### Films that contain zirconium screened for a target ionisation energy

One candidate at a time, PBE calculations in Quantum ESPRESSO are used to find which of 13 films that contain zirconium reaches an ionisation energy of 6.55 eV, to within 0.10 eV.

Values of mean nearest-neighbour distance for the candidates are known from earlier calculations and are given in the following table.

```
candidate	crystal structure	film	mean nearest-neighbour distance (Å)
Sr2ZrHfO6(001)	P2_1/c	5.9 Å	2.090
Zr3Se2O4(100)	–	7 Å, Se at the surface	2.178
ZrSiO4(001)	I4_1/a	13.3 Å	1.744
BaSrZr2O6(100)	I-42m	11.8 Å	2.155
ZrSnO4(001)	I4_1/amd	3.4 Å	1.831
ZrTiO4(010)	Pc	5.0 Å	1.919
Zr2NiPtSn2(11-20)	R3m	4.4 Å	2.552
Sr2ZrTiO6(100)	I4/m	11.4 Å	2.058
ZrO2(100)	I4_1/amd	6.0 Å	2.005
CaZrBi2(11-20)	R-3m	4.3 Å	2.981
Na4ZrCO6(100)	C2	14.0 Å	1.825
ZrGeTe4(110)	Cmc2_1	11.5 Å	2.751
ZrSO(001)	P2_13	5.7 Å	2.124
```

The selection was guided by earlier results for films that contain zirconium, according to which those with a larger mean nearest-neighbour distance mostly have a lower ionisation energy.

1. First run, ZrTiO4(010): ionisation energy 7.61 eV.
2. Since the result is too high, Zr3Se2O4(100) follows, its mean nearest-neighbour distance being larger at 2.178 Å. It gives 5.43 eV.
3. Linear estimate: mean nearest-neighbour distance about 2.045 Å. The closest remaining candidate is Sr2ZrTiO6(100), at 2.058 Å. Result: 6.03 eV.
4. By the linear estimate, the mean nearest-neighbour distance should be about 1.954 Å. Nearest among the remaining crystals: ZrO2(100), 2.005 Å, giving 6.49 eV.

This crystal is the one sought, and the search ends here.